At which share of In replaced by Al does InAs (zinc blende) reach a volume per atom of 23.752 Å³, within 0.300 Å³? We answer this with LDA calculations in SIESTA. The available settings are 0, 25, 50, 75 and 100 %, and runs are limited to these.

At 100 %, the first result is 22.526 Å³.

Starting from an extreme setting left just one direction open once the first value proved too low. Next in line is 75 %, which yields 23.676 Å³. This lies within the tolerance of the target, so the search ends after two runs.